## Screening crystals of space group C2 for a chosen band gap

Which of 13 crystals of space group C2 reaches a band gap of 1.969 eV, within 0.200 eV? Each candidate is calculated in turn with PBEsol in VASP. The following table gives, for each candidate, the mean nearest-neighbour distance obtained in earlier calculations.

| candidate | mean nearest-neighbour distance (Å) |
|---|---|
| Mg3ZnSi4O12 | 1.705 |
| Li2In4Bi2Se3S | 2.581 |
| ZrTi5C2N2 | 2.095 |
| Lu3YMg2 | 3.306 |
| TiVSi2Ge2 | 2.529 |
| In4AgAuSn4 | 2.841 |
| Ta4As3P | 2.559 |
| KCrAs2O7 | 1.818 |
| LuSc5Ta2O14 | 2.020 |
| LaScHf2O7 | 2.006 |
| Al3InHg2Se8 | 2.458 |
| HfSi3Pb2N8 | 1.813 |
| Li2TaNbO6 | 1.979 |

Since earlier results for crystals of space group C2 mostly pair a larger mean nearest-neighbour distance with a smaller band gap, the search is steered accordingly. The first candidate is Li2In4Bi2Se3S, with a band gap of 0.000 eV. Since the result is too low, LuSc5Ta2O14 is taken next, with its smaller mean nearest-neighbour distance of 2.020 Å. It gives 3.360 eV. Drawn through the last two results, a straight line meets the target at a mean nearest-neighbour distance of about 2.252 Å. Nearest among those left is ZrTi5C2N2, at 2.095 Å. It yields 0.000 eV. No untried candidate has a mean nearest-neighbour distance between 2.020 Å and 2.095 Å, the interval indicated by the results and by the rule guiding the search. The search therefore stops, with the 3.360 eV of LuSc5Ta2O14 as the nearest result.